### Uniaxial stress of BaZrO3 (cubic perovskite) as a function of strain along [001] under uniaxial stress

A series of rigid-ion Morse calculations with LAMMPS was used to identify the strain along [001] under uniaxial stress at which the uniaxial stress of BaZrO3 (cubic perovskite) comes to -9.7 GPa, within 0.8 GPa. Calculations are available only at the following settings: -2.4, -1.2, +1.2 and +2.4 %.

We began at -1.2 %, which yields -4.5 GPa.

Because more stretching needs more tensile stress, a value that is too high indicates on which side the target lies. The next run was therefore made at -2.4 % and yielded -9.6 GPa. This lies within the tolerance of the target value, and the search therefore stops here.